At which biaxial strain in the (0001) plane does the density of LiNbO2 (P6_3/mmc) reach 5.482 g/cm³, within 0.010 g/cm³? We answer this with r2SCAN calculations in VASP. Calculations are available only at 0, +1, +2 and +3 %.

At 0 %, the result is 5.760 g/cm³.

The result so far is too high. Given that stretching a crystal usually lowers its density, +1 % is run next and yields 5.665 g/cm³.

Linear estimation puts the target at about +2.9 %. The nearest setting available is +3 %, giving 5.478 g/cm³.

This satisfies the tolerance, and the search is complete after three runs.